Determination of the strain along [001] under uniaxial stress at which Ge2Sn2Te3Se (Cm) attains a specified effective electron mass

This entry documents a search for the strain along [001] under uniaxial stress at which Ge2Sn2Te3Se (Cm) attains an effective electron mass of 0.14 mₑ (tolerance 0.01 mₑ), using AM05 in SIESTA 5.4.2. All calculations start from structures previously relaxed with PBE. Results exist for the settings -1.6, 0, +0.8 and +1.6 % only. Intermediate settings were not computed.

The run at 0 %, the first of the series, gives 0.22 mₑ.

As the result exceeds the target and its dependence is not yet known, a further run is made at +0.8 %. It gives 0.18 mₑ.

A straight line through the last two runs reaches the target at about +1.60 %. The nearest available setting is +1.6 %, which gives 0.15 mₑ.

The search therefore ends, having required three runs in total.